## Selecting from crystals of space group Amm2 that contain oxygen by mean nearest-neighbour distance

Using SevenNet-l3i5 in SevenNet, we calculate the mean nearest-neighbour distance of 12 crystals of space group Amm2 that contain oxygen one after the other until one reaches 2.3233 Å within 0.0100 Å. The following table lists the mean atomic mass of each candidate, which is known beforehand.

```
candidate,mean atomic mass (u)
Sr2HfTiO6,50
NbWO5,51
CsHf2AlS5O,69
KScHf2O6,54
BaSrHf2O6,68
KScZr2O6,36
Ba2CaZrHf2O9,60
CaCdS2O8,29
Ba2CaZr3O9,49
Ba3Ti2SnO9,51
SrTi2SnO6,40
KScTi2O6,28
```

Within crystals of space group Amm2 that contain oxygen, a crystal with a higher mean atomic mass mostly also has a larger mean nearest-neighbour distance, according to earlier results. The choice of the next candidate rests on this.

For KScHf2O6, our first candidate, the calculation yields 2.1004 Å. Too low a value calls for a higher mean atomic mass. With 69 u, CsHf2AlS5O fits, and its calculation yields 2.3189 Å. With this crystal the search reaches its goal. It takes two runs in all.